The question was at which pressure the lattice parameter a of LaAgSb2 (P4/nmm) would reach 4.346 Å, within 0.005 Å, and we answered it with PBEsol calculations in VASP 6.6.1. Only the settings 0, 2, 4 and 8 GPa are admissible for the calculations.

The first run, at 4 GPa, gave 4.324 Å. Since pressure usually shortens the lattice parameters, and our value was too low, we went to 0 GPa next. It came out at 4.378 Å. The linear estimate from the last two runs put the target at about 2.4 GPa, so we went to 2 GPa, the nearest available setting. That gave 4.349 Å. That was within the tolerance, so we stopped there.